This problem asks for the pressure that brings the band gap of AlGa2N3 (P3m1) to 2.802 eV, within 0.020 eV. Each run is a PBEsol+D3 calculation in SIESTA 5.4.2. All calculations use crystal structures that had previously been relaxed with PBEsol. Calculations can be carried out only at the following settings: 0, 3, 6, 9 and 12 GPa.

Starting at 0 GPa, the calculation gives 2.421 eV. The first run, at the extreme setting, gave a value that was too low, which leaves only one direction open. The run at 6 GPa comes next and yields 2.619 eV. The straight line through the two most recent results meets the target at roughly 11.5 GPa. At 12 GPa, the nearest setting available, the result is 2.797 eV. The result agrees with the target of 2.802 eV within the tolerance, so the search is complete after three runs.

The following table records each of the runs described above, in the order in which they were made.

```
pressure (GPa)  band gap (eV)
0                       2.421
6                       2.619
12                      2.797
```